Target: a mean nearest-neighbour distance of 2.013 Å for SrCaTi2O6 (Amm2), within 0.001 Å. The biaxial strain in the (001) plane is varied, and each run is calculated with PET-OMat-S in UPET. Calculations are available only at -3, -2, -1 and 0 %.

At 0 %, the first run yields 2.015 Å. The result so far is too high. The search continues on the side indicated by the fact that stretching a crystal usually moves its atoms apart, with −1 % giving 2.009 Å. No available setting reaches the target of 2.013 Å within tolerance. The results for the neighbouring settings −1 % and 0 % bracket it, but neither is close enough. The closest is 0 %, with 2.015 Å, and a straight line between the two results reaches the target at about −0.3 %.